We have 10 crystals of space group C2. We want one with a formation energy of -2.11 eV/atom, give or take 0.07 eV/atom. Each candidate is calculated in turn with PBEsol in VASP. For each candidate, earlier calculations provide the volume per atom. These values are collected below.

| candidate | volume per atom (Å³) |
|---|---|
| KCuH2O2 | 13.772 |
| SnSiO4 | 17.909 |
| Na2BiSbO4 | 15.115 |
| Ni4WMo3Se16 | 18.376 |
| Zn2Al3InSe8 | 24.252 |
| GeSn3F8 | 16.913 |
| CaAlInTe2S2 | 29.991 |
| CdHg2Se3 | 25.321 |
| In4Cu3AgS8 | 21.521 |
| Sn4Pb6Te6SeS3 | 29.745 |

For crystals of space group C2, volume per atom and formation energy tend to rise together. A larger volume per atom mostly means a higher formation energy. This trend steers the search.

The first candidate is GeSn3F8. Its formation energy comes out as -2.21 eV/atom.

Below the target, so we move to a larger volume per atom. SnSiO4 (17.909 Å³) yields -2.10 eV/atom.

The target was -2.11 eV/atom. This crystal meets it, so the search stops here.